Which biaxial strain in the (001) plane brings IrMo3 (Pm-3n) to the set density of states near the Fermi level

Goal: find the biaxial strain in the (001) plane at which the density of states near the Fermi level of IrMo3 (Pm-3n) reaches 1.23 states/eV per atom, within 0.01 states/eV per atom. Calculations with PBEsol in VASP 6.6.1 answer this. Possible settings: -1.2, 0, +1.2 and +2.4 % only.

First run at 0 % gives 1.17 states/eV per atom. Too low. With one point the direction is unknown, so the next run is at +1.2 %, giving 1.20 states/eV per atom.

A linear estimate from the last two runs points to about +2.4 %. The closest available setting, +2.4 %, gives 1.23 states/eV per atom. The search ends with this run, as the result lies within the tolerance.